We want to find the biaxial strain in the (100) plane at which Cu3Pt (C2/m) has a volume per atom of 12.68 Å³, give or take 0.01 Å³. To do so, we run calculations with MEAM in LAMMPS 22 Jul 2025. The calculations can only be carried out at a fixed set of settings, namely -2.25, -1.5, -0.75 and 0 %.

The first run, at −2.25 %, gives 12.47 Å³.

With the current result too low, physics offers a clear hint: stretching a crystal usually gives it more volume. Following that hint, the search moves to −0.75 %, which gives 12.68 Å³.

With this, the target of 12.68 Å³ is met within the tolerance, and no further runs are needed.